For CoNi2RuGe4 (Pm), a mean nearest-neighbour distance of 2.3793 Å is wanted, within 0.0008 Å. The biaxial strain in the (001) plane that gives it is found from MACE-MPA-0 calculations in MACE. Available settings: -1.5, 0, +1.5 and +3 %. No other settings can be run.

First, +1.5 % is tried. It gives 2.3940 Å.

0 % is chosen next. The reason is that the current value is too high and stretching a crystal usually moves its atoms apart. The run at 0 % gives 2.3882 Å.

The last two runs are joined by a straight line. It meets the target at about −2.3 %. At −1.5 %, the nearest setting, 2.3793 Å is found.

This is within the tolerance, and the search ends.

The runs are collected in the table below. They are given in the order in which they were carried out.

| strain (%) | mean nearest-neighbour distance (Å) |
|---|---|
| 1.5 | 2.3940 |
| 0 | 2.3882 |
| −1.5 | 2.3793 |